Using PET-MAD-S 1.6+D3(BJ) in UPET, we determine the biaxial strain in the (10-10) plane at which Ga5SbAs2P2 (R3m) attains a mean nearest-neighbour distance of 2.3954 Å, to within 0.0020 Å. We compute this quantity only at -2.4, -1.6, -0.8 and 0 %.

A first calculation at -2.4 % gives 2.3748 Å.
So far the value is too low. The known trend that stretching a crystal usually moves its atoms apart points toward -1.6 %, and the run there produces 2.3859 Å.
From a linear estimate, the target lies at about -0.92 %. The nearest setting we can use is -0.8 %, and it yields 2.3968 Å.
This run satisfies the tolerance and completes the search.